We searched for the pressure that brings the volume per atom of SnO2 (Pa-3) to 11.30 Å³ within 0.02 Å³, calculating each setting with PBE in GPAW. Calculations are available only at 0, 2, 4, 6 and 8 GPa, so the answer is limited to these settings.

A first calculation at 0 GPa yields 11.43 Å³. The value so far is too high, and since pressure lowers the volume per atom, the next run moved to 4 GPa, which gave 11.21 Å³. By a linear estimate from the last two results the target lies near 2.4 GPa, so the next run was at 2 GPa, the closest available, giving 11.31 Å³. The result falls within the tolerance, so no further runs are needed. In total the search took three runs.

For reference, the runs just described are summarised below in the order in which they were performed.

| pressure (GPa) | volume per atom (Å³) |
|---|---|
| 0 | 11.43 |
| 4 | 11.21 |
| 2 | 11.31 |